Goal for W2GeSn3 (Cm): find the shear strain between [010] and [001] at which its mean nearest-neighbour distance reaches 2.7361 Å, within 0.0030 Å. We calculate this with PET-MAD-S 1.6 in UPET 0.3.1. The available settings are limited to 0, +2.25, +4.5 and +6.75 %, and the answer must be sought among these.

The first run, at 0 %, gives 2.7750 Å. Since the first run already used an extreme setting and its value was too high, the search can only move one way. +2.25 % is next and gives 2.7568 Å. A straight line through the last two runs hits the target at about +4.8 %. The nearest available setting is +4.5 %, which gives 2.7370 Å. That matches 2.7361 Å within the tolerance. Search finished.

Here are all the runs from above, in the order they were made:

```
strain (%),mean nearest-neighbour distance (Å)
0,2.7750
2.25,2.7568
4.5,2.7370
```